This search looks for the strain along [110] under uniaxial stress that gives TiO2 (I4_1/amd) a maximum zone-centre phonon frequency without LO shift of 613.09 cm⁻¹, within 1.00 cm⁻¹. All runs use PET-OMat-S+D3(BJ) in UPET. The available settings are -2, -1, 0, +1 and +2 %. No others can be run.

The search starts at 0 %, which gives 619.59 cm⁻¹. The value lies above the target. A second run at -1 % should show the direction. It gives 628.72 cm⁻¹. By a straight line through the last two results, the target lies near +0.7 %. +1 % is the closest setting available. It yields 616.00 cm⁻¹. The change was in the right direction. A further step to +2 % gives 612.57 cm⁻¹. This is within the tolerance. The search ends here. By interpolation, the setting for exactly 613.09 cm⁻¹ is about +1.85 %.